Calculations with PBEsol in the unnamed code are used to determine the strain along [001] under uniaxial stress at which the mean nearest-neighbour distance of BN (zinc blende) equals 1.558 Å, within a tolerance of 0.001 Å. The setup permits calculations at -1, 0, +1 and +2 %, and no other values can be chosen.

The first run, at 0 %, gives 1.561 Å.

Because the current value is too high and stretching a crystal usually moves its atoms apart, the setting is moved accordingly. The run at -1 % gives 1.558 Å.

Since this is within the tolerance, the search is complete.